The task is to identify which of 10 sheets that contain gallium has a band gap within 0.07 eV of 2.34 eV, calculating the band gap with r2SCAN in VASP for one candidate at a time. For each candidate, the mean nearest-neighbour distance is known from earlier calculations:

| candidate | mean nearest-neighbour distance (Å) |
|---|---|
| Ga8TeSe5S2 | 2.4221 |
| GaI3 | 2.7947 |
| Al2GaIn3Se6 | 2.5003 |
| Ga8Se5S3 | 2.3898 |
| Ga2InTe3 | 2.6120 |
| GaIn3Te3Se | 2.6981 |
| Al3GaTeSeS2 | 2.4144 |
| GaGe2SbS5 | 2.5941 |
| Al3GaIn2Se6 | 2.4661 |
| GaSbSe3 | 2.6738 |

For sheets that contain gallium, earlier results indicate that the band gap is mostly smaller where the mean nearest-neighbour distance is larger. The choice of candidates follows this trend.

1. The first candidate is GaIn3Te3Se, with a band gap of 1.29 eV.
2. Since the value is below the target, the next candidate has a smaller mean nearest-neighbour distance: Al2GaIn3Se6 at 2.5003 Å, giving 2.33 eV.

This crystal fits the requirement within the tolerance, which completes the search after two runs.